**Adjusting biaxial strain in the (111) plane to reach a specified mean nearest-neighbour distance in Mo (bcc)**

The aim is to find the biaxial strain in the (111) plane at which Mo (bcc) has a mean nearest-neighbour distance of 2.700 Å, within 0.002 Å. Each run is an r2SCAN calculation in GPAW 26.7.0. The choice of setting is restricted to -2.25, -1.5, -0.75 and 0 %.

Run 1, at -2.25 %: 2.683 Å. Value too low. The correction follows from the fact that stretching a crystal usually moves its atoms apart, so -0.75 % is run next and gives 2.714 Å. A linear estimate from the last two runs puts the target near -1.43 %. The next run is at -1.5 %, the closest setting available, and gives 2.699 Å. This matches the target within tolerance. Three runs in total.